## Picking one of the oxygen-doped crystals that contain nitrogen by its change in volume per atom

The goal is a change in volume per atom of 0.9 %, within 0.1 %, among 10 oxygen-doped crystals that contain nitrogen. The candidates are calculated one by one with r2SCAN in the unnamed code. We start from the distance to the site's neighbours of each candidate, which earlier calculations provide, as shown in the following table.

```
candidate   crystal structure                     defect  mean distance to neighbours (Å)
Y3AlN4                   R-3m  O-doped, cell of 32 atoms                             2.43
Sc4AlN5                  I4/m  O-doped, cell of 30 atoms                             2.27
YSc3InN5                  R3m  O-doped, cell of 40 atoms                             2.32
ZrHf2Ta3N6               P3m1  O-doped, cell of 48 atoms                             2.28
Ti2N                 I4_1/amd  O-doped, cell of 30 atoms                             2.08
InBSbN                    R3m  O-doped, cell of 28 atoms                             1.50
KCSN                     Pbcm  O-doped, cell of 32 atoms                             1.22
Al2Ga3InN6                 Cm  O-doped, cell of 36 atoms                             1.99
Ti4C3N                  Pm-3m  O-doped, cell of 32 atoms                             2.21
Sc4InN5                  C2/m  O-doped, cell of 30 atoms                             2.30
```

Since earlier results for oxygen-doped crystals that contain nitrogen show that those with a larger distance to the site's neighbours mostly have a smaller change in volume per atom, we let the distance to the site's neighbours guide which candidate comes next.

Starting with O-doped Ti4C3N, the change in volume per atom is 0.1 %. Below target. A candidate with a smaller distance to the site's neighbours is taken: O-doped InBSbN, distance to the site's neighbours = 1.50 Å, giving 0.9 %. This is the crystal we were looking for, so the search ends here, after two runs.